Volume per atom of AlCoAgAs (Pm) as a function of biaxial strain in the (001) plane

Goal: find the biaxial strain in the (001) plane at which the volume per atom of AlCoAgAs (Pm) equals 15.621 Å³ to within 0.020 Å³. Method: PBE calculations in VASP. The available settings are -2.25, -1.5, -0.75 and 0 %. Values between them cannot be run.

The first setting tried is -2.25 %, which gives 15.306 Å³.
At this point the result is too low. It is known that stretching a crystal usually gives it more volume. Applying this, the next setting is -0.75 %, and the run gives 15.525 Å³.
A linear estimate from the last two runs puts the target near -0.09 %. We use the closest available setting, 0 %. It gives 15.630 Å³.
No further runs are needed, because this value is within the tolerance. In total, the search took three runs.